The band gap of YSc3AlInN6 (Pmm2) is to be brought to 0.767 eV, within 0.002 eV, by adjusting the strain along [100] under uniaxial stress. All runs use PBEsol in Quantum ESPRESSO. Results can be obtained at -1.6, -0.8, 0, +0.8 and +1.6 %. Intermediate or additional settings are not available.

The run at 0 % returns 0.756 eV. The value falls short of the target, and one run alone does not indicate the direction of change. A second run at -1.6 % yields 0.631 eV. Reversing direction after the last step, the next calculation is made at +1.6 %, giving 0.766 eV. This meets the target within the tolerance. The search concludes after three runs.